What we set out to find was the biaxial strain in the (001) plane that brought the maximum zone-centre phonon frequency without LO shift of La2Si2O7 (P2_1/m) to 1025.9 cm⁻¹ within 0.8 cm⁻¹, using r2SCAN calculations in the unnamed code. Only the settings 0, +0.5, +1 and +1.5 % are admissible for the calculations.

The first run, at +0.5 %, gave 1020.4 cm⁻¹. The value was below the target, but a single point did not show the direction, so we tried 0 % next and got 1026.2 cm⁻¹. So we had hit the target within the tolerance and stopped.